Log: density of TaNbSi2 (Pmm2) as a function of strain along [001] under uniaxial stress

Question for this entry: at which strain along [001] under uniaxial stress does the density of TaNbSi2 (Pmm2) come to 8.60 g/cm³ (within 0.01 g/cm³)? I answer it with PBE runs in VASP. I can only run the calculations at -3, -2, -1 and 0 %.

Starting at 0 %, I get 8.52 g/cm³. So far the result is too low. I know that stretching a crystal usually lowers its density, so the next setting to try was −1 %. It gave 8.56 g/cm³.

By a straight line through the last two results, the target lies at about −2.0 %. I ran the nearest setting, −2 %, and got 8.60 g/cm³. That matches 8.60 g/cm³ within tolerance. Done.

The table below collects the runs from this entry in the order I ran them.

```
strain (%)  density (g/cm³)
0                      8.52
−1                     8.56
−2                     8.60
```